Using PBE in GPAW, candidates from 11 crystals that contain niobium are calculated in turn to find a density of states near the Fermi level of 0.886 states/eV per atom, within 0.020 states/eV per atom. Structures were relaxed beforehand with r2SCAN.

Known mean atomic mass of each candidate:

```
candidate           mean atomic mass (u)
TiTaNbMo3 (Cmm2)                     102
NbSi2C3 (I-4m2)                       31
Nb2Ru3MoSi3 (Amm2)                    74
Ta2NbWC4 (P-6m2)                      86
NbN (wurtzite)                        53
Ti2NbMoSi4 (Pmm2)                     50
NbWCN (Pm)                            76
NbMoCN (P3m1)                         54
NbPt2Mo (Pm)                         145
NbSi2 (P6_422)                        50
NbWC (P4/nmm)                         96
```

The choice follows earlier results for crystals that contain niobium: those with a higher mean atomic mass mostly have a higher density of states near the Fermi level as well.

1. Starting with NbWC: 0.470 states/eV per atom.
2. To raise the result, the next crystal has a higher mean atomic mass: NbPt2Mo, at 145 u. Its calculation gives 0.897 states/eV per atom.

Found after two runs: this crystal is within the tolerance of the target value.